Among 9 crystals that contain europium, we seek one whose Fermi velocity is 1.2 ×10⁵ m/s, to within 0.1 ×10⁵ m/s. Runs in VASP 6.6.1 with PBE give the Fermi velocity candidate by candidate. The mean atomic mass of each candidate, known beforehand, appears below.

\begin{tabular}{lrr}
\hline
candidate & structure & mean atomic mass (u) \\
\hline
EuGeN2 & P3m1 & 63 \\
Eu2HgBi & Heusler & 178 \\
EuZnS2 & R-3m & 70 \\
EuCuO2 & R-3m & 62 \\
EuS & rock salt & 92 \\
EuSnN2 & P3m1 & 75 \\
LiEuO2 & R-3m & 48 \\
EuAgO2 & R-3m & 73 \\
EuTe & rock salt & 140 \\
\hline
\end{tabular}

Earlier results for crystals that contain europium show a trend: the mean atomic masses and Fermi velocities mostly rise together. This trend steers the choice of the next candidate. The first calculation treats EuAgO2 and yields 0.9 ×10⁵ m/s. The result falls short of the target. We move to a higher mean atomic mass and pick EuS (92 u), which gives 1.4 ×10⁵ m/s. The linear estimate from the last two results is a mean atomic mass of about 84 u. The nearest remaining candidate is EuSnN2, at 75 u, which gives 0.9 ×10⁵ m/s. After three runs, no candidate remains in the expected range. Judging by the results and the rule behind the search, the wanted crystal should have a mean atomic mass between 75 u and 92 u. No untried crystal lies there. The closest result comes from EuS, with 1.4 ×10⁵ m/s.